Of 15 films with (100) faces, the one whose ionisation energy equals 6.830 eV to within 0.200 eV is to be identified. Calculations are done singly, with HSE06 using VASP. The geometries were not relaxed in these calculations but taken from an earlier relaxation with PBEsol.

Earlier calculations provide the band gap for every candidate, as given in the following table.

| candidate | crystal structure | film | band gap (eV) |
|---|---|---|---|
| Mg5Zn10Te9Se6(100) | – | 11 Å, Se at the surface | 2.5 |
| LaTeF(100) | P4/nmm | 6.4 Å | 1.6 |
| Mg4CdS5(100) | I-4m2 | 8.1 Å | 3.7 |
| Pb3Se2S(100) | Immm | 8.5 Å | 1.7 |
| Cu2AgCl3(100) | I-4m2 | 7.5 Å | 2.3 |
| Al2GaAs3(100) | Imm2 | 8.0 Å | 1.8 |
| LiGaO2(100) | Pna2_1 | 13.5 Å | 3.6 |
| MgZn2Te3(100) | – | 11 Å, Te at the surface | 2.8 |
| ZrSe2(100) | P2_1/c | 12.8 Å | 1.0 |
| Sc2GeTe4(100) | I-4m2 | 8.7 Å | 1.1 |
| GePbSeS(100) | Pmn2_1 | 6.1 Å | 0.8 |
| GeO2(100) | rutile | 6.6 Å | 3.9 |
| Al3As2P(100) | I-4m2 | 5.9 Å | 0.9 |
| MgGeO3(100) | C2/m | 12.4 Å | 4.7 |
| AlNO4(100) | P2_1 | 11.6 Å | 3.8 |

Previous results for films with (100) faces point to a common tendency, namely that a larger band gap mostly accompanies a higher ionisation energy. This informs the choice.

First, LaTeF(100) was calculated, giving 4.510 eV.

As the value is too low, the search moved to a larger band gap, choosing LiGaO2(100) (3.6 eV). The calculation gave 6.792 eV.

This identifies the crystal in question, and no further candidates were examined.